A search over crystals that contain gallium for a target band gap

We have 15 crystals that contain gallium. We want one with a band gap of 2.50 eV, give or take 0.10 eV. Each candidate is calculated separately with SCAN in VASP. Before these calculations, the crystal structures had been relaxed. The method for that was PBEsol.

One thing is known in advance: the mean atomic mass. This table gives it for each candidate.

| candidate | mean atomic mass (u) |
|---|---|
| AlGa5As3P2N (Pm) | 56.36 |
| GaIn3P4 (P3m1) | 67.26 |
| Al2GaAsN4 (Pm) | 31.83 |
| K2GaAgF6 (Fm-3m) | 36.98 |
| Ga6Sb5As (Cm) | 91.84 |
| GaAu2 (P6_3/mmc) | 154.55 |
| Sc2AlGaO6 (Cm) | 28.26 |
| Ga2InAs2P (I-4m2) | 72.51 |
| K2GaTlBr6 (Fm-3m) | 83.17 |
| Ga2O3 (C2/m) | 37.49 |
| Ga2CuAgO4 (P-6m2) | 46.86 |
| Y2GaInSe6 (P-6m2) | 83.62 |
| Ga4Sb3As (P-43m) | 89.89 |
| GaIn2Sb3 (P3m1) | 110.77 |
| AlGaS3 (Cm) | 38.58 |

Here is a rule of thumb for crystals that contain gallium. When the mean atomic mass is higher, the band gap is mostly smaller. Earlier results support this, and we use it to choose.

The search begins with K2GaTlBr6. Its band gap is 1.50 eV.

Below target. We go to AlGa5As3P2N, with its lower mean atomic mass of 56.36 u, and get 0.00 eV.

The result for AlGa5As3P2N moved away from the target. That goes against the rule of thumb. So the mean atomic mass is not all that matters. We fell short. So we pick Sc2AlGaO6, which has a lower mean atomic mass of 28.26 u. The result is 4.49 eV.

A linear estimate from the last two points says the mean atomic mass should be about 40.71 u. The closest remaining candidate is AlGaS3, with 38.58 u. Its result is 1.67 eV.

Fit a line through the two latest results. It suggests a mean atomic mass of roughly 35.54 u. Among the rest, K2GaAgF6 is closest with 36.98 u. That gives 2.54 eV.

That is close enough to the target. This crystal is the one, and it took five runs to find.